**Adjustment of share of C replaced by N to set the density of states near the Fermi level of HfC (rock salt)**

Question: at which share of C replaced by N does the density of states near the Fermi level of HfC (rock salt) reach 0.224 states/eV per atom, within 0.007 states/eV per atom? The answer is obtained from LDA calculations in VASP 6.6.1. Calculations are available only at 0, 25, 50, 75 and 100 %.

An initial calculation at 75 % gives 0.249 states/eV per atom.

This is too high. The direction of the dependence is not yet known, so a second run is made at 50 %. It gives 0.220 states/eV per atom. This is within the tolerance of the target, and the search ends.